At what pressure does the volume per atom of Sc2InN3 (P-3m1) come to 11.87 Å³? A result within 0.02 Å³ is accepted, and each run is made with PET-OMat-S in UPET 0.3.1. Calculations can be carried out at the following settings only: 0, 1.5, 3 and 4.5 GPa.

At 3 GPa, the calculation yields 11.83 Å³.

It is known that pressure lowers the volume per atom. With the current value too low, the setting is therefore moved to 1.5 GPa, and 11.92 Å³ is obtained.

No setting meets the tolerance. The neighbouring settings 1.5 GPa and 3 GPa give results on either side of 11.87 Å³, and the nearer of them, from 3 GPa, is 11.83 Å³. Linear interpolation between the two places the target at about 2.3 GPa.